The aim was to find the biaxial strain in the (100) plane for which the minimum direct gap of Zn3CdSe2S2 (Cmm2) equals 1.18 eV within 0.01 eV. All runs used PBE in GPAW. Calculations are available only at the following settings: 0, +0.8, +1.6 and +2.4 %.

The first run, at +2.4 %, gives 0.92 eV.

A value below the target at the limiting setting restricted the search to the settings on the opposite side. Accordingly, +1.6 % was chosen for the second run, and it gave 1.01 eV.

Drawing a straight line through the two most recent runs gives an estimate of about +0.09 %. The nearest setting available is 0 %, which yields 1.18 eV.

With the target of 1.18 eV reproduced within the tolerance, the search is complete.